### Crystals of space group C2/m: selection by formation energy

Objective: a formation energy of −0.373 eV/atom ± 0.040 eV/atom among 9 crystals of space group C2/m. Method: MS-PBEl in VASP, one candidate per run.

The mean atomic mass is already known for all candidates and is listed as follows.

| candidate | mean atomic mass (u) |
|---|---|
| MgVO2 | 26.81 |
| Sr2CuAuO4 | 62.47 |
| Ta2S5 | 74.60 |
| AlGa2Ag3O6 | 48.84 |
| Ta2Se5 | 108.11 |
| Sr2AgAuO4 | 68.01 |
| AlGa2Au3O6 | 71.11 |
| AlGa2Cu3O6 | 37.76 |
| MgVSe2 | 58.30 |

The choice of candidates follows a trend seen earlier for crystals of space group C2/m. Where the mean atomic mass is higher, the formation energy is mostly higher as well.

The first candidate is MgVSe2. Its formation energy comes out as −1.022 eV/atom. Too low. Moving to a higher mean atomic mass, AlGa2Au3O6 (71.11 u) is calculated and yields −1.327 eV/atom. Contrary to the guiding rule, AlGa2Au3O6 is further from the target. Other factors besides mean atomic mass are involved, and the search goes on. Since the result is below target, Ta2Se5 is chosen for its higher mean atomic mass of 108.11 u. It gives −0.364 eV/atom. That matches the target of −0.373 eV/atom, so this crystal is the one sought. The search is complete after three runs.